### The density of states near the Fermi level of crystals that contain niobium and the choice of a crystal

The search covers 13 crystals that contain niobium, with a density of states near the Fermi level of 0.23 states/eV per atom, within 0.02 states/eV per atom, as the aim. One candidate at a time is calculated with vdW-DF-C09 in SIESTA 5.4.2. The geometries come from an earlier relaxation with PBE. The table gives the known mean atomic mass of each candidate.

| candidate | mean atomic mass (u) |
|---|---|
| NbSn2BiO6 (P4/mmm) | 63.53 |
| NbSnPb2S6 (P4/mmm) | 81.84 |
| Ba2NbBiO6 (P4/mmm) | 67.25 |
| TaNbN2 (P-6m2) | 75.47 |
| TaNbP2 (P-6m2) | 83.95 |
| TaNbO4 (Cmmm) | 56.31 |
| NbPb2BiO6 (P4/mmm) | 81.23 |
| NbVO4 (Cmmm) | 34.64 |
| Ta4NbC5 (C2/m) | 87.68 |
| HfNb4C5 (R-3m) | 61.02 |
| Ti2NbPbO6 (R32) | 49.18 |
| Nb2BiAsS4 (P-3m1) | 74.74 |
| Nb2CN (P3m1) | 52.96 |

Since earlier results for crystals that contain niobium mostly pair a higher mean atomic mass with a lower density of states near the Fermi level, the search is steered accordingly.

First, NbPb2BiO6 is calculated, giving 0.18 states/eV per atom. This result is too low, so a crystal with a lower mean atomic mass is taken next: TaNbN2, with a mean atomic mass of 75.47 u. It gives 0.07 states/eV per atom. For TaNbN2, the result departs from the target despite the rule of thumb. The mean atomic mass is evidently not the only factor, and the search proceeds. Since the result is too low, HfNb4C5 is taken next, with its lower mean atomic mass of 61.02 u. It gives 0.26 states/eV per atom. A straight line through the last two results puts the target at a mean atomic mass of about 63.30 u. Of the crystals left, NbSn2BiO6 comes nearest, at 63.53 u, and gives 0.22 states/eV per atom. This crystal is therefore the one sought, found after four runs.